What biaxial strain in the (001) plane brings the Drude plasma energy of V (bcc) to 8.283 eV? We accept anything within 0.009 eV and find it with r2SCAN calculations in the unnamed code. The list of possible settings is short: -1, -0.5, 0, +0.5 and +1 %. Nothing outside that list can be run.

Starting at 0 %, we get 8.227 eV.

The result is too low, and we need a second point to know which way to move. At -1 % we get 8.278 eV. That is within the tolerance, and the search stops after two runs.